Picking a crystal by its ionisation energy from films that contain aluminium

Here the search runs over crystals, not settings: 15 films that contain aluminium, each calculated in turn with PBE in SIESTA, until one has an ionisation energy of 4.70 eV within 0.10 eV.

Each candidate's band gap is known from earlier calculations and is shown below.

| candidate | crystal structure | film | band gap (eV) |
|---|---|---|---|
| Li3Al3H2F10(110) | – | 9 Å, H at the surface | 5.57 |
| CaAl2GaAs(11-20) | P3m1 | 4.2 Å | 0.69 |
| AlGaInP3(11-20) | P3m1 | 6.0 Å | 0.65 |
| Al2AsP(11-20) | R3m | 17.9 Å | 1.02 |
| Sc2Al3GaN6(100) | C2/m | 13.6 Å | 0.87 |
| Al2InN3(11-20) | P3m1 | 9.8 Å | 1.19 |
| YAl3N4(100) | C2/m | 9.9 Å | 1.24 |
| AlAuO2(10-10) | P6_3/mmc | 12.7 Å | 0.30 |
| Al2B2PN3(010) | Cm | 6.7 Å | 1.58 |
| Al6As5P(10-10) | P31m | 12.1 Å | 1.65 |
| AlGaIn3Sb3N2(010) | Cm | 4.0 Å | 1.51 |
| AlP(10-10) | wurtzite | 6.7 Å | 1.85 |
| Al3GaSb2P2(11-20) | R3m | 6.2 Å | 0.16 |
| AlB2N3(100) | I-4m2 | 8.2 Å | 1.62 |
| TaAlO4(001) | C2/m | 6.2 Å | 4.27 |

In earlier results for films that contain aluminium, the ionisation energy mostly rises with the band gap, so a larger band gap points to a higher ionisation energy. This guides our choice. The calculation for Sc2Al3GaN6(100), the first candidate, gives 3.51 eV. This lies below the target. A crystal with a larger band gap comes next, namely Al6As5P(10-10) (1.65 eV), and the result is 5.35 eV. A straight line through the last two results puts the target at a band gap of about 1.37 eV. Of the crystals left, YAl3N4(100) (1.24 eV) comes nearest, and it gives 3.81 eV. Draw a straight line through the last two results: it reaches the target at a band gap of about 1.48 eV. Among those left, AlGaIn3Sb3N2(010) with 1.51 eV is nearest. Its result is 4.99 eV. After four runs, we stop. The results and the search rule point to a band gap between 1.24 eV and 1.51 eV for the wanted crystal. No candidate left untried has a value there. The nearest we found was 4.99 eV, for AlGaIn3Sb3N2(010).